# Matching a given formation energy among crystals of four elements

Among 9 crystals of four elements, the one with a formation energy of −0.439 eV/atom, within 0.050 eV/atom, is sought. Candidates are calculated one after another with PBEsol, using VASP 6.6.1.

The mean nearest-neighbour distance of each candidate, known from earlier calculations, is listed in the following table.

| candidate | structure | mean nearest-neighbour distance (Å) |
|---|---|---|
| LiGaPb2O6 | P-31m | 2.059 |
| AuSbSeS | R3m | 2.408 |
| TiV2WO8 | Pm | 1.909 |
| AuPdBi4Sb4 | C222 | 2.853 |
| Al3GaSbAs3 | Ima2 | 2.485 |
| LiGaPdCl6 | P-31c | 2.400 |
| CdHg4Te4Se | R-3m | 2.953 |
| CoRuSiGe | Pmn2_1 | 2.357 |
| ZnPb3SeS3 | Pm | 2.574 |

The choice was guided by a trend found in earlier results for crystals of four elements: where the mean nearest-neighbour distance is larger, the formation energy is mostly higher as well.

1. Starting with LiGaPdCl6, the calculated value is −0.962 eV/atom.
2. Since the result is too low, ZnPb3SeS3 is chosen next for its larger mean nearest-neighbour distance of 2.574 Å. Its calculated value is −0.430 eV/atom.

As the result lies within the tolerance, the search ended with this crystal.